Exercise: find the biaxial strain in the (0001) plane for which the density of BN (wurtzite) equals 3.59 g/cm³ to within 0.02 g/cm³. We use PET-OMAD-S, as implemented in UPET. Runs are possible only at the settings -2.4, -1.2, 0, +1.2 and +2.4 %.

Step 1: run at +1.2 %. The value is 3.43 g/cm³. Physics helps here: stretching a crystal usually lowers its density. The current value is too low. So we move to 0 %. Its result is 3.51 g/cm³. A linear estimate from the last two runs gives about -1.2 %. The nearest setting we can use is -1.2 %. There the value is 3.59 g/cm³. The value matches the target within the tolerance. The search is complete after three runs.